**Search among crystals that contain tellurium for a target density**

The task is to find which of 10 crystals that contain tellurium has a density of 5.639 g/cm³, within 0.100 g/cm³. The density is calculated for one candidate at a time with PBE in GPAW 26.7.0. Candidates and their known mean atomic masses:

```
candidate   structure  mean atomic mass (u)
ZnGa2Te4         Ama2                 102.2
MnTe2            Pa-3                 103.4
YTe           WC type                 108.3
Zn4TeSeO2       P-42m                  62.5
ScInGeTe4        Cccm                 106.1
HgTe           P3_221                 164.1
Ag2Au2TeSe       Amm2                 136.0
In3Te4          Fd-3m                 122.1
Sb2TeS2        I4/mmm                  87.0
SrZrTe3      P6_3/mmc                 112.3
```

Earlier results for crystals that contain tellurium show that those with a higher mean atomic mass mostly have a higher density. This guides the choice of candidates.

First run: HgTe, with a density of 8.245 g/cm³. Since the value is above the target, MnTe2 is chosen next for its lower mean atomic mass of 103.4 u. It yields 6.996 g/cm³. Above target. Next is Sb2TeS2, with a lower mean atomic mass (87.0 u). Result: 5.596 g/cm³. The crystal therefore matches the target, and no further candidates are needed.